# Biaxial strain in the (11-20) plane as a handle on the mean nearest-neighbour distance of SiGe (R-3m)

At which biaxial strain in the (11-20) plane does the mean nearest-neighbour distance of SiGe (R-3m) reach 2.3724 Å, to within 0.0010 Å? We answer this with MACE-MPA-0 calculations in MACE. Only the settings -1.5, -1, -0.5 and 0 % are available for runs.

Our first run is at 0 %. It yields 2.3828 Å. So far the result is too high, and stretching a crystal usually moves its atoms apart. That points to -0.5 % as the next setting. It gives 2.3752 Å. The step helped but did not go far enough. At -1.5 %, further along, the result is 2.3606 Å. Since the target falls between the runs at -1.5 % and -0.5 %, the next run is at -1 %, in between. The result is 2.3677 Å. Neither -1 % nor -0.5 % gives a result within the tolerance, although the target of 2.3724 Å lies between them and no setting lies between the two. Of these, -0.5 % is closest, with 2.3752 Å. Drawing a straight line between the two results, the target would be reached at about -0.69 %.